Hunting through crystals that contain strontium for a target volume per atom

Among 12 crystals that contain strontium, I looked for a volume per atom of 12.70 Å³ to within 0.80 Å³, calculating one candidate at a time with PET-OMAD-S in UPET 0.3.1. The table gives the mean atomic mass of each candidate, which I knew beforehand:

```
candidate     structure  mean atomic mass (u)
SrPb2         CdI2 type                167.34
SrNi2As2         I4/mmm                 70.97
SrAs2O6           P-31m                 37.05
Sr3Ca3Zn2Au2       Amm2                 90.78
SrBi2O6           P-31m                 66.84
SrCd          CsCl type                100.02
SrSnSb               R3                109.36
SrZrSi2Ge2         Imm2                 63.38
Sr3ZrTi2O9       P4/mmm                 39.59
SrZn5            P6/mmm                 69.09
SrCaPb6          P4/mmm                171.36
Sr2CdPt2           Immm                135.56
```

To pick the next candidate, I leaned on a pattern seen in earlier results for crystals that contain strontium: where the mean atomic mass is higher, the volume per atom is mostly larger as well. The first candidate is SrCaPb6, and its volume per atom comes out as 29.49 Å³. The value is too high, so the next candidate has a lower mean atomic mass: SrNi2As2, at 70.97 u, giving 17.19 Å³. The result is above the target, so I picked SrAs2O6, whose mean atomic mass is lower at 37.05 u. It gives 12.72 Å³. So this is the crystal the search was meant to find.